Adjusting pressure to reach a set band gap in MgCdS2 (P3m1)

This search looked for the pressure that brought the band gap of MgCdS2 (P3m1) to 3.317 eV, with a tolerance of 0.020 eV, using HSE06 in VASP. Structural relaxation had been done earlier with LDA, and those structures were used as input. Runs were possible only at the following settings: 0, 2, 4 and 8 GPa.

At 0 GPa, the first run gave 3.223 eV. The first run sat at one end of the range of settings and fell short of the target. With settings left on one side only, 2 GPa was chosen next. It gave 3.318 eV. This was within the tolerance of the target, and the search ended after two runs. Interpolating between the runs, exactly 3.317 eV would have been reached at about 1.98 GPa.